## Picking a crystal by its effective hole mass among crystals of space group Cm

We search 11 crystals of space group Cm for an effective hole mass of 0.25 mₑ, within 0.03 mₑ, calculating one candidate after another with PBE in VASP.

We already have the band gap for all candidates from earlier calculations. Here they are.

```
candidate,band gap (eV)
Zn5CdO6,0.4
HfGeSn2P4,0.5
Al8In2Sb5P5,0.5
Al5Ga3Sb8,0.3
Al2Ga4Sb2AsP3,0.4
Mg3Zn3Se5S,1.6
Zn3CdHg2S6,0.6
Si3Ge7,0.4
Al2Ga3In3N8,0.8
Cd5Te3Se2,0.4
Sc2HfGeO7,4.3
```

We can use what is known for crystals of space group Cm. In earlier results, those with a larger band gap mostly had a larger effective hole mass, so that is how we pick.

1. We start with Si3Ge7: 0.07 mₑ.
2. The result falls short, so we pick Zn3CdHg2S6, whose band gap is larger at 0.6 eV. We get 0.24 mₑ.

So this crystal is the one we were looking for.